Screening crystals that contain indium for a chosen minimum direct gap

This section records a search among 9 crystals that contain indium for one with a minimum direct gap of 0.78 eV, within 0.06 eV. Each candidate was calculated in turn with PBEsol+U in Quantum ESPRESSO 7.5. The structures used here were relaxed beforehand with PBEsol.

The table below gives the known mean atomic mass of every candidate.

| candidate | structure | mean atomic mass (u) |
|---|---|---|
| AlInCdO4 | R3m | 45.5 |
| ScZnInO4 | R3m | 41.3 |
| MgAlInO4 | R3m | 32.9 |
| ZnAlInO4 | R3m | 38.7 |
| InCuO2 | R-3m | 52.6 |
| CaIn2Te4 | I-4 | 111.4 |
| ZnIn2Te4 | I-4 | 115.1 |
| Zn2In2CdO6 | R3m | 51.7 |
| In2CdTe4 | I-4 | 121.8 |

For crystals that contain indium, earlier results indicate that a higher mean atomic mass mostly goes with a smaller value of minimum direct gap, and I chose the candidates with this in mind. A first run for MgAlInO4 gives 2.80 eV. The result lies above the target, so the next candidate was In2CdTe4, with a higher mean atomic mass of 121.8 u. Its result is 0.78 eV. This crystal meets the target of 0.78 eV, and I ended the search here.